**Matching a target surface energy within films with (0001) faces**

The task is to find, among 13 films with (0001) faces, one with a surface energy of 0.321 J/m² to within 0.070 J/m². I run MEAM in LAMMPS 22 Jul 2025 for one candidate after another.

For each candidate, the mean nearest-neighbour distance from earlier calculations is:

```
candidate,crystal structure,film,mean nearest-neighbour distance (Å)
MnFe2(0001),CdI2 type,4.9 Å,2.40
Al(0001),hcp,11.7 Å,2.83
Pd(0001),P6_3/mmc,4.5 Å,2.72
FeCo2(0001),CdI2 type,6.2 Å,2.51
Pb(0001),hcp,11.9 Å,3.41
Fe4Co(0001),R-3m,4.1 Å,2.36
Ni(0001),hcp,8.2 Å,2.49
Ti(0001),hcp,16.2 Å,2.90
LiMg2(0001),P6_3/mmc,15.1 Å,3.01
Cu(0001),hcp,16.5 Å,2.53
TiPd3(0001),P6_3/mmc,6.8 Å,2.74
Li(0001),hcp,5.0 Å,2.93
CoNi2(0001),CdI2 type,6.0 Å,2.45
```

Earlier results for films with (0001) faces show that those with a larger mean nearest-neighbour distance mostly have a smaller value of surface energy. I use this to choose the next candidate.

First I calculate TiPd3(0001) and get 2.019 J/m².

The result is above the target. Next is Pb(0001), with a larger mean nearest-neighbour distance of 3.41 Å, which gives 0.353 J/m².

That matches the target of 0.321 J/m² within the tolerance, and I stop after two runs.